The distance to the site's neighbours of BeO (wurtzite) was to be brought to 1.6521 Å, within 0.0200 Å, by choice of the share of O replaced by P. The runs used CHGNet 0.3.0 in the chgnet package. Only the settings 0, 2.78, 4.17 and 6.25 % were available for the runs.

The run at 6.25 % came first and gave 1.9834 Å.

After the first run at an extreme setting gave a value that was too high, the search was limited to settings on one side. The result for 4.17 % was 1.9622 Å.

This moved toward the target without reaching it, so the search went further, to 2.78 %, which gave 1.9564 Å.

The right way, but not far enough: a run at 0 %, further along, gave 1.6567 Å.

This was close enough to 1.6521 Å, and the search was closed after four runs.